One candidate at a time, the band gap of 9 crystals that contain barium is calculated with LAK in VASP until one comes to 4.10 eV within 0.07 eV. Each structure had first been relaxed with HSE06. Listed below is the mean atomic mass of each candidate, known beforehand.

| candidate | structure | mean atomic mass (u) |
|---|---|---|
| BaSiF6 | R-3m | 34.9 |
| Ba3Zr2HfO9 | P-3m1 | 61.1 |
| Ba3Zr2TiO9 | P-3m1 | 52.4 |
| Ba2AlGa3O8 | P3 | 45.6 |
| BaAlGaO4 | P6_3 | 42.6 |
| Ba3Zr2PbO9 | P-3m1 | 63.0 |
| Ba2Al3GaO8 | P3 | 39.5 |
| Ba2LaRuO6 | R-3 | 61.1 |
| Ba4ZrHfTi2O12 | I4/mmm | 55.3 |

For crystals that contain barium, earlier data link a higher mean atomic mass to a smaller band gap in most cases, and this steers the selection.

First comes Ba3Zr2TiO9. Its band gap is 3.23 eV. Below target. Next is Ba2AlGa3O8, whose mean atomic mass is lower, at 45.6 u. It returns 3.86 eV. Drawing a straight line through the last two points gives a mean atomic mass of roughly 43.0 u. Nearest among the rest is BaAlGaO4 (42.6 u), yielding 4.08 eV. The search ends with this crystal, which meets the target after three runs.